**Crystals of space group P1 screened for density**

I used PBE in VASP 6.6.1 to find which of 12 crystals of space group P1 reaches a density of 5.46 g/cm³. The tolerance was 0.30 g/cm³, and each run covered one candidate. This table lists the known mean atomic mass of every candidate.

| candidate | mean atomic mass (u) |
|---|---|
| Ag | 108 |
| TaSi6 | 50 |
| ZrHf3S8 | 74 |
| Pt9Ge8 | 137 |
| TaAl3N4 | 40 |
| B3P2 | 19 |
| Si | 28 |
| Nb2SnSe | 96 |
| As2Se | 76 |
| Na16H | 22 |
| Na4MgCo2O6 | 25 |
| Si2N | 23 |

The choice was guided by earlier results for crystals of space group P1. In those, a higher mean atomic mass mostly came with a higher density.

1. The first candidate is Na16H. Its density comes out as 1.01 g/cm³.
2. Too low, so I picked ZrHf3S8, whose mean atomic mass is higher at 74 u. Its result is 4.58 g/cm³.
3. The last two results, on a straight line, reach the target at a mean atomic mass near 87 u. Among the candidates left, Nb2SnSe is nearest with 96 u. It comes out at 7.52 g/cm³.
4. A straight line through the last two results puts the target at a mean atomic mass of about 81 u. As2Se comes nearest among those left, at 76 u. It gives 5.32 g/cm³.

That settles it, after four runs in total.